The task is to find a pressure for Al3Ni2Cu3 (P4mm). At that pressure, the mean nearest-neighbour distance should be 2.421 Å, within 0.003 Å. Calculations with PBEsol in VASP 6.6.1 answer this. The settings at which a calculation may be performed are restricted to 0, 5, 10 and 15 GPa.

The first result is 2.464 Å. It comes from the run at 0 GPa.
So far the result was too high. It is known that pressure usually brings the atoms closer together. That pointed to 5 GPa as the next setting. The run gave 2.440 Å.
Draw a straight line through the last two results. It meets the target near 9.0 GPa. The closest setting is 10 GPa, which gives 2.420 Å.
The target is met within the tolerance. That ends the search after three runs.